### Which of the sheets that contain tungsten has the ionisation energy we need

Among 8 sheets that contain tungsten, the aim was to find one whose ionisation energy is 5.37 eV, give or take 0.02 eV. Each candidate was calculated in turn with SCAN, using VASP 6.6.1. The crystal structures themselves come from an earlier relaxation with LDA. The candidates' band gaps, from calculations done earlier, are set out in this table:

\begin{tabular}{lr}
\hline
candidate & band gap (eV) \\
\hline
WMoSe3S & 1.83 \\
WMoSeS3 & 1.91 \\
WMoS4 & 1.98 \\
WMoTe4 & 1.32 \\
W3MoSe2S6 & 1.94 \\
W2SeS3 & 2.00 \\
WMoSe4 & 1.71 \\
WMo3Se2S6 & 1.92 \\
\hline
\end{tabular}

Within sheets that contain tungsten, earlier results point to a higher ionisation energy for those with a larger band gap in most cases, so I used that as a guide.

For W3MoSe2S6, the first candidate, the ionisation energy came out as 5.75 eV.

Since the result is above the target, I picked WMoSe4, whose band gap is smaller, at 1.71 eV. It came out at 5.38 eV.

So this is the crystal in question, and the search ended after two runs.